Choice of a crystal with a prescribed density from crystals that contain oxygen

Among 13 crystals that contain oxygen, one with a density of 5.28 g/cm³, within 0.10 g/cm³, was sought by calculating candidates in sequence with SIESTA 5.4.2 and PBEsol+D3(BJ). The following table gives the known mean atomic mass for every candidate.

```
candidate          mean atomic mass (u)
CO2 (P4_12_12)                     14.7
LuAl3O6 (R3)                       35.2
Ca3AsPO8 (R3m)                     27.2
MgAl2SiO6 (P-3m1)                  20.2
LiAgBi2O6 (R3)                     62.9
SiO2 (rutile)                      20.0
LuAlGa2O6 (Cm)                     43.7
BaMgC2O6 (R-3m)                    28.2
MgZnO2 (R-3m)                      30.4
MgGeO3 (R-3c)                      29.0
SnSiO4 (Pmn2_1)                    35.1
MgZn3O4 (P-43m)                    35.6
Mg4ZnO5 (Immm)                     24.3
```

Among crystals that contain oxygen, a higher mean atomic mass has mostly gone with a higher density in earlier results. This guided the choice of candidates.

I began with MgAl2SiO6, which gave 3.46 g/cm³.

With the result too low, a higher mean atomic mass was called for, and LuAl3O6 (35.2 u) came next, giving 6.20 g/cm³.

A straight line through the last two results put the target at a mean atomic mass of about 30.2 u. Of the remaining candidates, MgZnO2 came nearest (30.4 u) and gave 5.42 g/cm³.

From the last two results, a linear estimate pointed to a mean atomic mass of about 29.5 u. Among the remaining candidates, MgGeO3 was closest, with 29.0 u, and its result was 4.52 g/cm³.

The search produced no crystal with the desired property. The closest value, 5.42 g/cm³, was obtained for MgZnO2. According to the computed results and the selection rule, a suitable crystal should have a mean atomic mass between 29.0 u and 30.4 u, but none of the candidates still untried has a mean atomic mass in that range.